The density of TiPt3Si3Ge (Pm) is to be brought to 7.2 g/cm³, within 0.2 g/cm³, by adjusting the share of Pt replaced by Pd. Each run is a PET-OMAD-S calculation in UPET. Only the settings 0, 33.3, 66.7 and 100 % may be used for the runs.

At 33.3 %, the starting point, the result is 9.5 g/cm³.

The result lies above the target. To learn which way to go, a second calculation is made at 0 %, giving 10.7 g/cm³.

Drawing a straight line through the two latest results gives roughly 97 %. The run is made at 100 %, the nearest available, and returns 7.3 g/cm³.

The result meets the target within the tolerance, and the search stops here, after three runs.